A minimum direct gap of 3.49 eV, within 0.01 eV, was sought for LiC (Immm) by varying the biaxial strain in the (001) plane. All runs were performed with PBEsol in Quantum ESPRESSO 7.5. Only the values -0.8, 0, +0.8 and +1.6 % can be sampled in the calculations.

The first run, at 0 %, gave 3.42 eV.

As the value was too low and the direction of change was not yet known, a second run was made at +1.6 %. It gave 3.56 eV.

A straight line through the last two runs reaches the target at about +0.80 %. The nearest available setting, +0.8 %, gave 3.49 eV.

The target of 3.49 eV was thus met within the tolerance, and no further runs were made.

In the following table, each run is listed in the order of its execution.

```
strain (%),minimum direct gap (eV)
0,3.42
1.6,3.56
0.8,3.49
```